**Which strain along [001] under uniaxial stress gives ZrHf3O8 (Amm2) the wanted uniaxial stress?**

The question here is at which strain along [001] under uniaxial stress the uniaxial stress of ZrHf3O8 (Amm2) reaches 1.3 GPa, within 0.3 GPa. Calculations with PBE in VASP 6.6.1 answer it. Keep in mind that we can only run the calculations at -1, -0.5, +0.5 and +1 %, so the answer has to be one of those settings.

Starting at +1 %, the value is 2.4 GPa. The current result is too high, and more stretching needs more tensile stress. Putting those two together, the next setting to try was +0.5 %. It gave 1.3 GPa. That is close enough to 1.3 GPa, so no further runs were needed.